We have 9 crystals of two elements. We want one with a volume per atom of 24.80 Å³, give or take 0.30 Å³. Each candidate is calculated in turn, using PBE in the unnamed code. Below is the known mean atomic mass of each candidate.

```
candidate,mean atomic mass (u)
Si2Ge (I4_1/amd),42.9
PtSe2 (Cmm2),117.7
PtSe2 (P4/mmm),117.7
Mg2Si3 (R-3m),26.6
WSi (zinc blende),106.0
B3As5 (Immm),50.9
CsH3 (I4/mmm),34.0
CuSi3 (I4/mmm),37.0
Nb2H3 (R-3m),37.8
```

For crystals of two elements, past results show a trend. When the mean atomic mass is higher, the volume per atom is mostly larger as well. We let this guide the search.

The first candidate is CsH3. Its volume per atom comes out at 18.44 Å³. Since the value is too low, a crystal with a higher mean atomic mass is chosen next. This is WSi, with 106.0 u, and it gives 21.73 Å³. To bring the value up, the next candidate has a higher mean atomic mass: PtSe2 (Cmm2) (117.7 u). The result is 24.78 Å³. This crystal is the one we were looking for.